Finding the pressure at which TiSi2GeO8 (P-1) reaches a target lattice parameter b

The task is to find the pressure at which TiSi2GeO8 (P-1) has a lattice parameter b of 5.070 Å, to within 0.005 Å. Calculations with r2SCAN, performed in VASP, provide the answer. Only the settings 0, 4, 8, 12 and 16 GPa can be used in the calculations.

Starting at 0 GPa, the value comes out as 5.145 Å.

The value obtained so far is too high. Since pressure usually shortens the lattice parameters, the next run uses 8 GPa, which gives 5.092 Å.

A straight line through the last two runs reaches the target at about 11.3 GPa. The nearest available setting is 12 GPa, which gives 5.068 Å.

This result lies within the tolerance of the target, and the search ends here.